The aim is to find the biaxial strain in the (0001) plane at which GeSb2S4 (R-3m) has a volume per atom of 23.55 Å³ (within 0.02 Å³), using rVV10 calculations carried out with the unnamed plane-wave code. Only the settings -1, -0.5, 0, +0.5 and +1 % were accessible in the calculations.

At 0 %, the initial value is 23.35 Å³. So far the result is too low, and stretching a crystal usually gives it more volume. The search therefore moves to +1 %, where the value is 23.56 Å³. This lies within the tolerance, so the search ends here. Exactly 23.55 Å³ would correspond to about +0.952 %, as interpolation between the runs shows.